The task is to find, among 13 crystals that contain silicon, a crystal with an effective hole mass of 0.62 mₑ, within 0.04 mₑ. Candidates are calculated one at a time with revPBE in SIESTA 5.4.2. Prior to these calculations, the structures were relaxed with PBEsol. The table lists the minimum direct gap of the candidates, as obtained in earlier calculations.

\begin{tabular}{lrr}
\hline
candidate & structure & minimum direct gap (eV) \\
\hline
Y2SiGeO7 & Cm & 4.745 \\
ZrSiC2 & P6\_3mc & 0.915 \\
Hf3Si3N8 & R3 & 2.832 \\
Si3Ge3N8 & R-3m & 2.854 \\
ZrSi4GeN8 & F-43m & 3.259 \\
Si6GeC7 & R3m & 2.912 \\
Si5GeN8 & Pm & 4.284 \\
Zr3Si3N8 & R3 & 2.485 \\
Si2P2O & Cmc2\_1 & 1.606 \\
Si2As2O & Cmc2\_1 & 1.343 \\
Mg2SiSnN4 & I-4 & 2.667 \\
HfSi4GeN8 & F-43m & 3.310 \\
Si3Ge3N8 & Pm & 3.566 \\
\hline
\end{tabular}

As a guide, earlier data on crystals that contain silicon show that the effective hole mass is mostly larger for those whose minimum direct gap is larger.

The first candidate is Si2P2O, with a calculated effective hole mass of 0.71 mₑ. The value lies above the target, so Si2As2O, whose minimum direct gap is smaller at 1.343 eV, is calculated next. It gives 0.62 mₑ. This matches the target within the tolerance, so this crystal is the one sought.